## Screening of films that contain gallium for a target band gap

Question: which of 9 films that contain gallium has a band gap of 1.069 eV, within 0.070 eV? The band gap is calculated with PBE in Quantum ESPRESSO, one candidate at a time.

The mean nearest-neighbour distance of each candidate, known from earlier calculations, is listed below.

```
candidate        crystal structure                     film  mean nearest-neighbour distance (Å)
LiGaAgPTe(110)                   –  10 Å, Ag at the surface                                2.556
Sc2GaN3(10-10)               P-3m1                   10.9 Å                                2.064
GaAgSbCl(11-20)                R3m                    8.7 Å                                2.505
HfGaRh(10-10)                P-62m                   12.5 Å                                2.639
MnGaNi2(100)                I4/mmm                    3.8 Å                                2.443
GaAlN2(100)                 Pmn2_1                    9.5 Å                                1.872
GaInP2(0001)                     –  13 Å, In at the surface                                2.347
GaCuS2(11-20)                 P3m1                    5.7 Å                                2.248
AlGa2N3(11-20)                P3m1                    9.5 Å                                1.892
```

Trend for films that contain gallium from earlier results: larger mean nearest-neighbour distance, mostly smaller band gap. The search follows this trend.

GaInP2(0001) is taken first. Result: 0.000 eV.

This is too low, so a crystal with a smaller mean nearest-neighbour distance is next: Sc2GaN3(10-10), with a mean nearest-neighbour distance of 2.064 Å. It gives 1.072 eV.

This is within the tolerance of the target, so this crystal is the one sought.